# The biaxial strain in the (100) plane that gives PbTiO3 (P4mm) a chosen minimum direct gap

At what biaxial strain in the (100) plane does PbTiO3 (P4mm) have a minimum direct gap of 3.48 eV, within 0.01 eV? HSE06 runs in VASP 6.6.1 are used to find out. Before these calculations, all structures had been relaxed with LDA. At 0, +1.2, +2.4 and +3.6 % a run is possible, and at no other setting.

At +1.2 %, the first result is 3.29 eV.

Below target. A second run at +3.6 % is needed to see the direction, and it gives 3.48 eV. Here the search ends, since the result is within the tolerance.